Which of the crystals of three elements reaches the wanted shear modulus?

The goal is a shear modulus of 51 GPa, within 2 GPa, among 9 crystals of three elements. We calculate candidates one by one with PET-OMAD-S in UPET.

Previous calculations supply the mean nearest-neighbour distance for all candidates. We list them here.

| candidate | structure | mean nearest-neighbour distance (Å) |
|---|---|---|
| HgSiSb2 | R3m | 2.63 |
| LuPd2Sn | Heusler | 2.87 |
| TaPtSi2 | Pmn2_1 | 2.52 |
| Si2Ge3C | P3m1 | 2.16 |
| TiIrSb | half-Heusler | 2.65 |
| In7Au4Sb | Amm2 | 2.82 |
| Pb2SeS | P4/mmm | 3.00 |
| Hf2CdAg | P4mm | 2.95 |
| HfAlCu2 | Heusler | 2.66 |

The choice of candidates follows earlier results for crystals of three elements, in which those with a larger mean nearest-neighbour distance mostly show a lower shear modulus.

We start with TiIrSb, which gives 45 GPa. The value falls short, and HgSiSb2 (mean nearest-neighbour distance 2.63 Å, which is smaller) comes next, giving 8 GPa. The result for HgSiSb2 moves away from the target, against the rule of thumb, so the mean nearest-neighbour distance does not decide everything. Since the value is too low, we try Si2Ge3C, which has a smaller mean nearest-neighbour distance (2.16 Å). It gives 51 GPa. This crystal meets the target of 51 GPa, so the search ends after three runs.